## Finding the biaxial strain in the (0001) plane that gives Pt2TeSe3 (P3m1) a chosen volume per atom

At which biaxial strain in the (0001) plane does the volume per atom of Pt2TeSe3 (P3m1) come to 21.38 Å³, within 0.03 Å³? Calculations with vdW-DF-C09 in SIESTA answer this. Runs are available only at the following settings: -2.4, -1.6, -0.8 and 0 %.

At 0 %, the starting point, the result is 21.81 Å³. Going to -0.8 % is the natural next step, because the value is too high and stretching a crystal usually gives it more volume. The run at -0.8 % gives 21.59 Å³. A linear estimate based on the last two runs suggests -1.56 %. Since -1.6 % is the nearest setting available, that is where the next run goes. It gives 21.38 Å³. That is within the tolerance of the target, so the search ends after three runs in total.